### Setting the mean nearest-neighbour distance of MgZnO2 (P4/mmm) by means of strain along [100] under uniaxial stress

The target is a mean nearest-neighbour distance of 2.0667 Å for MgZnO2 (P4/mmm), with a tolerance of 0.0020 Å. The setting varied is the strain along [100] under uniaxial stress. Each run uses rigid-ion Morse in LAMMPS. Calculations are available only at -4.5, -3, -1.5 and 0 %.

The first run is at -1.5 %. It gives 2.0897 Å.

A result that is too high calls for a change of setting. The change is chosen because stretching a crystal usually moves its atoms apart. -4.5 % is taken next. It yields 2.0670 Å.

This value is close enough to the target. The search is complete.